### Finding the pressure at which AlBN2 (P3m1) has a desired lattice parameter a

To establish the pressure at which the lattice parameter a of AlBN2 (P3m1) equaled 2.828 Å to within 0.003 Å, a series of PBEsol calculations was run in Quantum ESPRESSO. Only the settings 0, 2, 4 and 8 GPa were available for the calculations.

A first calculation was performed at 0 GPa and yielded 2.851 Å.

The next step followed from the fact that pressure usually shortens the lattice parameters. Given that the value so far was too high, 2 GPa was evaluated and produced 2.843 Å.

A straight line through the last two runs reached the target at about 5.8 GPa. The nearest available setting, 4 GPa, gave 2.835 Å.

Continuing in the same direction beyond the last setting, a run at 8 GPa gave 2.819 Å.

Although the target of 2.828 Å lay between the results for the neighbouring settings 4 GPa and 8 GPa, neither was within the tolerance, and the search therefore found no suitable setting. The best result was 2.835 Å, for 4 GPa. Interpolating linearly between the two gave an estimate of about 5.8 GPa.